Search among crystals of the CsCl type for a wanted lattice parameter a

Among 11 crystals of the CsCl type, we looked for a crystal with a lattice parameter a of 2.9935 Å, within 0.0200 Å. Each candidate was calculated separately with TPSS in VASP.

For all candidates, the mean atomic mass was available in advance, as listed in the following table.

| candidate | mean atomic mass (u) |
|---|---|
| VRu | 76 |
| CsBr | 106 |
| AgPt | 151 |
| BeAu | 103 |
| AlNi | 43 |
| FeCo | 57 |
| YCu | 76 |
| AuPd | 152 |
| NbRu | 97 |
| AlPt | 111 |
| TaRu | 141 |

Earlier results for crystals of the CsCl type showed that those with a higher mean atomic mass mostly had a larger lattice parameter a, and this guided the choice of candidates. The first candidate was NbRu, whose lattice parameter a came out at 3.1680 Å. The result was above the target, and we moved to a lower mean atomic mass with VRu (76 u), which gave 2.9872 Å. That result matched 2.9935 Å within the tolerance, so the search stopped after two runs.